## Looking among crystals of space group P4mm for one with the wanted minimum direct gap

The question here is which of 13 crystals of space group P4mm has a minimum direct gap of 5.25 eV, within 0.09 eV. The minimum direct gap is calculated with PBE0 in VASP, one candidate at a time. I should mention that the geometries were relaxed with PBE before these calculations were done. For every candidate the mean atomic mass is already available, as shown in the following table.

| candidate | mean atomic mass (u) |
|---|---|
| BaSrTi2O6 | 42 |
| ZrTiPb2O6 | 65 |
| Sr2TiPbO6 | 53 |
| CaTiO3 | 27 |
| BaTiO3 | 47 |
| NaBiI2F2 | 87 |
| Mg2HfTiO6 | 37 |
| PbTiO3 | 61 |
| NaBiBr2F2 | 72 |
| HfTiPb2O6 | 74 |
| NaBiCl2F2 | 57 |
| Ca2ZrHfO6 | 45 |
| Sr2ZrTiO6 | 41 |

Earlier results for crystals of space group P4mm show that those with a higher mean atomic mass mostly have a smaller minimum direct gap, so I used that to guide the choice.

Starting with Sr2TiPbO6, the result was 3.22 eV. Too low, so the search moved to a lower mean atomic mass. The next candidate, CaTiO3 with 27 u, gave 5.26 eV. That matches the target of 5.25 eV within the tolerance, so this is the crystal I was looking for. It took two runs to find it.